### Searching crystals of space group Cm for a given minimum optical phonon frequency

Which of 11 crystals of space group Cm has a minimum optical phonon frequency of 124.36 cm⁻¹, to within 4.00 cm⁻¹? We calculate the minimum optical phonon frequency for one candidate at a time, using PBE in the unnamed code. For each candidate, the volume per atom has been calculated before, and we gather these values in the table below.

| candidate | volume per atom (Å³) |
|---|---|
| Sc3AlGa2N6 | 12.7 |
| Al3InO6 | 10.9 |
| GePb4Te2Se3 | 31.3 |
| GaIn3N4 | 14.9 |
| Zn6Al3GaO12 | 11.0 |
| SnPb3TeSe3 | 31.5 |
| ScGaIn2N4 | 14.6 |
| SiGe11 | 23.6 |
| W2MoN3 | 10.3 |
| Sc2AlInN4 | 11.1 |
| TiSiC2 | 11.8 |

For crystals of space group Cm, earlier results indicate that volume per atom and minimum optical phonon frequency mostly run against each other. A larger volume per atom tends to mean a smaller value of minimum optical phonon frequency, and we let this steer the search.

1. The first candidate is GePb4Te2Se3, and its minimum optical phonon frequency comes out as 29.53 cm⁻¹.
2. Since the result is too low, we choose Sc3AlGa2N6, whose volume per atom of 12.7 Å³ is smaller. The calculation gives 112.32 cm⁻¹.
3. That falls short, so we pick a candidate with a smaller volume per atom, namely W2MoN3 (10.3 Å³), which yields 123.43 cm⁻¹.

This crystal is therefore the one we were looking for.